The aim here is a density of 18.11 g/cm³ for MnPt3 (Cu3Au type), to within 0.04 g/cm³, by adjusting the pressure. Each trial is a calculation with r2SCAN in VASP 6.6.1. The calculations can only be carried out at a fixed set of settings, namely 0, 1.5, 3 and 6 GPa.

We begin at 0 GPa, which gives 17.76 g/cm³.

With the current result too low, physics offers a clear hint: pressure raises the density. Following that hint, the search moves to 3 GPa, which gives 17.98 g/cm³.

The last two points, joined by a straight line, suggest about 4.8 GPa. So the next run is at 6 GPa, the nearest setting, with a result of 18.19 g/cm³.

The target of 18.11 g/cm³ falls in the gap between two neighbouring settings, 3 GPa and 6 GPa. Both results stay outside the tolerance, so no setting qualifies. The best available is 6 GPa, giving 18.19 g/cm³, while a straight-line estimate between the two points to about 4.9 GPa.